The pressure is sought at which Ta2Al3C4 (P6_3/mmc) has a lattice parameter a of 3.261 Å, within 0.002 Å, using calculations with r2SCAN in VASP 6.6.1. No settings other than 0, 2.5, 5, 7.5 and 10 GPa were accessible to the calculations.

Starting at 0 GPa, the result is 3.282 Å. It is known that pressure usually shortens the lattice parameters. As the current value is too high, the next run uses 5 GPa and gives 3.262 Å. This lies within the tolerance, and the search ends after two runs.